Among 15 point defects in crystals that contain nitrogen, one with a substitution energy of 0.84 eV, within 0.20 eV, was sought. Each candidate was calculated in turn with PET-OMat-S in UPET 0.3.1.

Earlier calculations had already given the change in volume per atom of every candidate. These values are listed below.

| candidate | crystal structure | defect | change in volume (%) |
|---|---|---|---|
| Hf3CN2 | Immm | B-doped, cell of 30 atoms | 0.78 |
| CrW2MoN4 | P-3m1 | V-doped, cell of 32 atoms | −0.03 |
| AlGa2In3N6 | P3m1 | Ge-doped, cell of 36 atoms | −2.17 |
| Al2Ga3N5 | Cm | Si-doped, cell of 30 atoms | −1.08 |
| AlBN2 | P-4m2 | Zn-doped, cell of 32 atoms | 0.67 |
| Ti2InN | P6_3/mmc | Sn-doped, cell of 32 atoms | 2.79 |
| HfGe5N8 | I-4 | Al-doped, cell of 28 atoms | −0.06 |
| NbMoN2 | Pmm2 | W-doped, cell of 32 atoms | −0.40 |
| Si3Ge2SnN8 | C2 | Ga-doped, cell of 28 atoms | 2.34 |
| Zr3HfCN3 | Pmmm | Ti-doped, cell of 32 atoms | −0.87 |
| Hf3VN4 | Cmmm | B-doped, cell of 32 atoms | 1.21 |
| Sc5GaN6 | C2/m | Cd-doped, cell of 24 atoms | 1.86 |
| TiW2CN2 | P-6m2 | Mo-doped, cell of 24 atoms | −0.20 |
| Zr2CN | R-3m | Cl-doped, cell of 32 atoms | 2.25 |
| HfN | rock salt | Y-doped, cell of 32 atoms | 1.28 |

Earlier results for point defects in crystals that contain nitrogen showed that those with a larger change in volume per atom mostly had a higher substitution energy. This guided the choice of candidates.

The calculation for W-doped NbMoN2, taken first, gave 1.82 eV. This was too high, so a crystal with a smaller change in volume per atom came next: Si-doped Al2Ga3N5, whose change in volume per atom was −1.08 %. It gave 0.86 eV. That result was within the tolerance, and the search among the crystals ended with this one.